Which of 12 crystals that contain molybdenum has a volume per atom of 13.525 Å³, within 0.200 Å³? The volume per atom was calculated for one candidate at a time with PET-OMat-S+D3(BJ) in UPET 0.3.1.

The following table gives the previously known mean atomic mass for every candidate.

| candidate | structure | mean atomic mass (u) |
|---|---|---|
| W3MoTe2S6 | Pm | 91 |
| MoTeS | P-3m1 | 85 |
| V2WMoO10 | P-4 | 39 |
| WMoTe2Se2 | Imm2 | 115 |
| W3MoTeSe4S3 | Pm | 99 |
| WMoS4 | R3m | 68 |
| W3MoS8 | Imm2 | 75 |
| WMoTeS3 | Pm | 84 |
| WMo3S8 | Pmm2 | 61 |
| MoTeSe | P-6m2 | 101 |
| MoTeSe | Pnma | 101 |
| WMoSe4 | Cm | 99 |

Earlier results for crystals that contain molybdenum show that those with a higher mean atomic mass mostly have a larger volume per atom. This tendency guides the choice of the next candidate.

For WMoS4, the first candidate, the calculated volume per atom is 17.537 Å³. As the result exceeds the target, the search moves to a lower mean atomic mass. The next candidate, V2WMoO10 (39 u), yields 13.625 Å³. This is the crystal that was looked for, and the search concludes after two runs.